## A search for a given band gap among crystals that contain calcium

In this exercise, the band gap of 9 crystals that contain calcium is calculated one at a time with r2SCAN+rVV10 in VASP 6.6.1 until one comes within 0.2 eV of 2.5 eV. The crystal structures were relaxed beforehand with r2SCAN, a different method from the one used for these values. The following table gives the mean atomic mass, which is known in advance for all candidates:

```
candidate          mean atomic mass (u)
SrCaNb2O6 (Imm2)                     41
Ca5MgSe6 (Cm)                        58
Ca2SiO4 (P-3m1)                      25
Ca2SnPbO6 (Fm-3m)                    50
Ca2SiO4 (I4/mmm)                     25
SrCaZr2O6 (P4mm)                     41
K2CaSiO4 (I-42m)                     26
CaMg5Se6 (Cm)                        53
CaZrN2 (R-3m)                        40
```

In earlier results for crystals that contain calcium, crystals with a higher mean atomic mass mostly show a smaller band gap. That is the rule used here to select candidates.

1. We start with CaZrN2. Its band gap comes out as 0.8 eV.
2. With the value below the target, Ca2SiO4 (P-3m1) is chosen for its lower mean atomic mass of 25 u. It yields 4.9 eV.
3. Since the result is too high, we pick a crystal with a higher mean atomic mass, namely K2CaSiO4 (26 u), and get 3.9 eV.

After three runs, the search stops without a match. The results so far and the rule behind the search say that the wanted crystal should have a mean atomic mass between 26 u and 40 u. None of the untried candidates falls in that range. The closest result was that of K2CaSiO4, with 3.9 eV.